### Finding the biaxial strain in the (001) plane at which SrTi2PbO6 (P4/mmm) reaches a chosen mean nearest-neighbour distance

We wish to determine the biaxial strain in the (001) plane that brings the mean nearest-neighbour distance of SrTi2PbO6 (P4/mmm) to 2.1236 Å, to within 0.0006 Å. The calculations are made in VASP with PBEsol. It should be kept in mind that runs are possible at 0, +0.75, +1.5 and +2.25 % and at no other settings.

At 0 %, the calculated value is 2.1112 Å. Our result is too low, and we use what is known to decide the next step. As stretching a crystal usually moves its atoms apart, the appropriate setting is +0.75 %. With it we obtain 2.1160 Å.

A straight line through the last two results reaches the target at about +1.94 %. The nearest available setting is +2.25 %, which gives 2.1236 Å. With this result the target is met within the tolerance. In total the search required three runs.